Using MACE with MACE-MPA-0, we searched for the share of Ta replaced by Mo that brought the density of TaSiGe (I4mm) to 8.0 g/cm³, within a tolerance of 0.2 g/cm³. Only the settings 0, 25, 50, 75 and 100 % were available for the calculations.

We started at 25 % and obtained 9.5 g/cm³. The value so far was too high, so a second calculation was performed at 50 % to determine the direction. This gave 9.0 g/cm³. A linear estimate from the last two runs placed the target near 100 %. The run at 100 %, the closest available setting, yielded 7.5 g/cm³. Drawing a straight line through the last two points gave an estimate of about 83 %. The nearest available setting was 75 %, which gave 8.3 g/cm³. No available setting met the target. The target of 8.0 g/cm³ lay between the results for 75 % and 100 %, which are neighbouring settings, but neither result fell within the tolerance. The closest was 75 %, with 8.3 g/cm³. Linear interpolation between the two results placed the target at about 84 %.